Calculations with LDA in SIESTA 5.4.2 were run on 13 point defects in crystals that contain carbon, one at a time, to find one whose change in volume per atom reached 1.425 % within 0.200 %. Values of distance to the site's neighbours from earlier calculations, one per candidate:

| candidate | crystal structure | defect | mean distance to neighbours (Å) |
|---|---|---|---|
| Ta4NbC5 | R-3m | 8.33% W | 2.1974 |
| NbC | rock salt | 25% Sn | 2.2583 |
| GaMo2C | P6_3/mmc | 25% Sn, +1.2% biaxial strain in the (0001) plane | 2.9857 |
| Hf2TlC | P6_3/mmc | 25% S | 2.4374 |
| GeSn3C2 | P3m1 | 25% B | 2.2512 |
| Ca2Sc2P2C | P-6m2 | 25% Ge | 2.9667 |
| SnC | P3m1 | 8.33% N | 1.5309 |
| SiGe2C | R3m | 25% S | 2.1789 |
| Si6SnC | P-42m | 8.33% In | 2.5167 |
| NbSi3C4 | P3m1 | 25% N | 2.1179 |
| Si3C | R-3m | 4.17% P | 1.9957 |
| Si2SnC3 | P3m1 | N-doped, cell of 24 atoms | 2.0409 |
| SiC | P6_3mc | 6.25% Ni | 1.9291 |

Earlier results for point defects in crystals that contain carbon showed that those with a larger distance to the site's neighbours mostly had a larger change in volume per atom. This guided the choice of candidates. Started with Hf2TlC with 25% S, which gave 3.141 %. The last result was above the target. Next was Ta4NbC5 with 8.33% W, chosen for its smaller distance to the site's neighbours of 2.1974 Å, and it gave -0.415 %. Fitting a straight line to the last two results pointed to a distance to the site's neighbours of about 2.3216 Å. Next was NbC with 25% Sn, with 2.2583 Å, the nearest available. Result: 5.553 %. Since the value was too high, the next candidate needed a smaller distance to the site's neighbours. GeSn3C2 with 25% B, at 2.2512 Å, was run and gave 1.474 %. The value fell within the tolerance, so the search ended with this crystal.